Suppose we need a crystal with a Fermi velocity of 3.3 ×10⁵ m/s, within 0.4 ×10⁵ m/s, and we have 11 crystals of space group Fd-3m to choose from. The Fermi velocity is calculated with PBEsol in VASP 6.6.1, one candidate at a time. The mean nearest-neighbour distance of each candidate is already known from earlier calculations, and the table below lists it.

| candidate | mean nearest-neighbour distance (Å) |
|---|---|
| ZnAu | 2.729 |
| ZnAl | 2.745 |
| ScAl | 2.910 |
| LiTl | 3.027 |
| TaW | 2.778 |
| ZnCu | 2.525 |
| CsIn | 3.640 |
| ZnAg | 2.714 |
| LiPb | 3.173 |
| AlCd | 2.950 |
| ZnCd | 2.869 |

Earlier work on crystals of space group Fd-3m shows a trend that helps here, since a larger mean nearest-neighbour distance tends to come with a lower Fermi velocity. Following this trend, we can pick the next candidate more sensibly.

To get started, we calculate AlCd and obtain 12.6 ×10⁵ m/s.

The result is too high. Following our rule, we turn to CsIn, which has a larger mean nearest-neighbour distance of 3.640 Å, and obtain 3.4 ×10⁵ m/s.

Since this result falls within the tolerance, we have found the crystal that matches 3.3 ×10⁵ m/s, after two runs.